### Finding the biaxial strain in the (110) plane that gives GaN (zinc blende) a target static permittivity

At which biaxial strain in the (110) plane does the static permittivity of GaN (zinc blende) come to 10.0, within 0.1? To answer this, PBEsol+D3(BJ) calculations are run in the unnamed plane-wave code at several settings. Only the settings -1.2, 0, +1.2 and +2.4 % can be computed.

At 0 %, the first calculation gives 10.3. The value so far is too high, but one run gives no direction. A second run at +2.4 % gives 10.9. From the last two runs, a linear estimate puts the target at about −1.2 %. The run is made at −1.2 %, the nearest available setting, and gives 10.0. This result is within the tolerance, so the search ends here.

The table below lists every run described above, in the order in which it was made.

```
strain (%)  static relative permittivity
0                                   10.3
2.4                                 10.9
−1.2                                10.0
```